### ZrHfTa2S8 (P2/m): solving for the strain along [010] under uniaxial stress that yields a given volume per atom

The question here is at which strain along [010] under uniaxial stress the volume per atom of ZrHfTa2S8 (P2/m) reaches 19.71 Å³, within 0.02 Å³. We answer it with PBE+D3(BJ) calculations in VASP 6.6.1. Calculations are possible at -3, -2, -1 and 0 %, and at no other settings.

To begin, we calculate at 0 %. The result is 19.85 Å³. We know that stretching a crystal usually gives it more volume. With the current value too high, the workflow steps to -1 % and obtains 19.71 Å³. This is within the tolerance of the target, so the search stops here.